We want the strain along [11-20] under uniaxial stress at which ZnO (wurtzite) has a volume per atom of 11.833 Å³, give or take 0.006 Å³. I used PET-MAD-S 1.6 in UPET 0.3.1 to find it. The settings available to me are -2, -1, 0, +1 and +2 %, and nothing in between.

The first run, at 0 %, gives 11.805 Å³. The current value is too low. The relevant fact here is that stretching a crystal usually gives it more volume. Following it, the next setting is +1 %. That run gives 11.832 Å³. That is close enough to the target of 11.833 Å³, and I stopped there.